### Identifying one of the crystals that contain indium with a specified minimum direct gap

Of 15 crystals that contain indium, the one whose minimum direct gap equals 2.21 eV to within 0.10 eV is to be identified. Calculations are done singly, with SCAN using VASP. Structural relaxation was carried out separately, with PBE, before the present calculations. As a guide, the mean atomic mass of each candidate is tabulated below.

```
candidate   structure  mean atomic mass (u)
In5AsP4          Imm2                  77.3
YAl2InN4        P-42m                  39.2
Al2InAs3         P3m1                  65.6
ScGa2InO6          R3                  39.5
YSc6InN8         C2/m                  36.6
GaInAsP          Pmm2                  72.6
Al2In4AsP5         Pm                  61.9
La2ScInO6          R3                  53.4
AlInN2O8           C2                  24.8
Sc2InN3        I4/mmm                  41.1
AlInAs2         P-4m2                  72.9
ScAlIn2N4          Cm                  44.7
AlGaIn2O6       P-6m2                  42.2
YAlIn2N4           Cm                  50.2
Y2ScInN4          R3m                  49.2
```

Previous results for crystals that contain indium point to an opposing tendency, namely that a higher mean atomic mass mostly accompanies a smaller minimum direct gap. This informs the choice.

The search began with AlInN2O8. Its minimum direct gap came out as 3.90 eV. The result exceeds the target. The next candidate is therefore ScAlIn2N4, whose mean atomic mass is higher at 44.7 u. Its result was 1.44 eV. The straight line through the two latest results met the target at a mean atomic mass of about 38.5 u, and YAl2InN4, at 39.2 u, was the nearest candidate left. It gave 2.16 eV. This identifies the crystal in question, and no further candidates were examined.